**Screening of crystals that contain silicon for a chosen value of the band gap**

The aim is to find, among 11 crystals that contain silicon, one with a band gap of 1.298 eV to within 0.300 eV. I compute the band gap for one candidate at a time using GLLB-SC in GPAW. Before these calculations, I relaxed the crystal structures with a different method, PBEsol. For guidance, the table below gives the known mean atomic mass of each candidate.

| candidate | structure | mean atomic mass (u) |
|---|---|---|
| SiGeN2O | Cm | 28.95 |
| HfSi5N8 | I-4 | 30.78 |
| MgZnSi2S6 | P1 | 33.82 |
| TiSi2C3 | P3m1 | 23.34 |
| Ti2Pt2SiGe | R3m | 97.77 |
| MgSiO3 | R-3 | 20.08 |
| MgSiN2 | P3m1 | 20.10 |
| SiO2 | Fd-3m | 20.03 |
| SiGe | P6_3/mmc | 50.36 |
| MgSiO3 | C2/m | 20.08 |
| ZnSiAs2 | I-42d | 60.83 |

For crystals that contain silicon, earlier results indicate that the band gap is mostly smaller where the mean atomic mass is higher. This guides my choice. The first candidate is TiSi2C3, for which I obtain 2.070 eV. Since the value is too high, the next candidate should have a higher mean atomic mass. I take SiGeN2O (28.95 u), which yields 5.869 eV. The result for SiGeN2O moved away from the target, against the rule of thumb, so the mean atomic mass is not all that matters. Since the value is too high, the next candidate should have a higher mean atomic mass. I take ZnSiAs2 (60.83 u), which yields 1.948 eV. The result exceeds the target. I therefore choose Ti2Pt2SiGe, whose mean atomic mass is higher at 97.77 u, and obtain 1.480 eV. The value agrees with 1.298 eV within the tolerance, so this crystal is the answer to the search.